**LaPd2 (P6/mmm): biaxial strain in the (0001) plane required for a specified density of states near the Fermi level**

This search looks for the biaxial strain in the (0001) plane that brings the density of states near the Fermi level of LaPd2 (P6/mmm) to 0.647 states/eV per atom, to within 0.005 states/eV per atom, using PBE calculations in SIESTA. The workflow accepts -2, -1, 0, +1 and +2 % as settings and no others.

At 0 %, the first run yields 0.587 states/eV per atom. With one result too low and no direction known, the next run goes to +2 %. It gives 0.553 states/eV per atom.

The result moved away from the target, so the search turns to -2 %, on the other side. It gives 0.645 states/eV per atom. The target of 0.647 states/eV per atom is met within the tolerance after three runs.